**Finding a crystal with the right mean nearest-neighbour distance among crystals of three elements**

The question here is which of 9 crystals of three elements has a mean nearest-neighbour distance of 2.20 Å, within 0.04 Å. We calculate the mean nearest-neighbour distance one candidate at a time with MACE-MPA-0 in MACE 0.3.16.

Here is the mean atomic mass of each candidate, known before the search starts.

| candidate | structure | mean atomic mass (u) |
|---|---|---|
| TiCoGe2 | P4/mmm | 63.02 |
| TiTaSi4 | F222 | 56.86 |
| ZrTiN2 | P-3m1 | 41.78 |
| Ga5InAs6 | Cm | 76.08 |
| CaSeO3 | Pnma | 33.41 |
| KTlI2 | P4/mmm | 124.32 |
| ZrSi3O8 | P3m1 | 25.29 |
| VAlNi2 | Heusler | 48.83 |
| Y2MgTe4 | P-6m2 | 101.79 |

Among crystals of three elements, earlier results show that a higher mean atomic mass mostly comes with a larger mean nearest-neighbour distance. This guides which candidate we try next. Our first choice is CaSeO3, and we get 1.87 Å. This is below the target. The next crystal is VAlNi2, whose mean atomic mass of 48.83 u is higher. It gives 2.51 Å. If we draw a straight line through the last two points, the target sits near a mean atomic mass of 41.36 u. The nearest remaining candidate is ZrTiN2, at 41.78 u, which gives 2.21 Å. That matches the target of 2.20 Å, and we can stop after three runs.